Matching a specified density among crystals of three elements

Using the unnamed code and r2SCANh, the density is calculated for candidates from a set of 9 crystals of three elements, one at a time, until a value within 0.1 g/cm³ of 3.3 g/cm³ is found.

Candidates and their known mean atomic mass:

```
candidate,structure,mean atomic mass (u)
GeSnSe4,I-4,84.5
GdGaO3,R3c,55.0
Nb6PbO16,Amm2,44.4
GaInTe2,I4/mcm,109.9
AgSi2P3,Cm,42.8
GdGa3O6,R3,46.2
CuSi2P3,Imm2,35.4
SrNb6O16,Amm2,39.2
AlInTe2,I4/mcm,99.3
```

For crystals of three elements, earlier results indicate that mean atomic mass and density mostly rise together: a higher mean atomic mass goes with a higher density. This relation is used to select candidates. The first candidate is SrNb6O16. Its density is 5.1 g/cm³. Above target. Selecting a lower mean atomic mass: CuSi2P3, mean atomic mass 35.4 u, result 3.3 g/cm³. The search is complete: the crystal sought has been identified after two runs.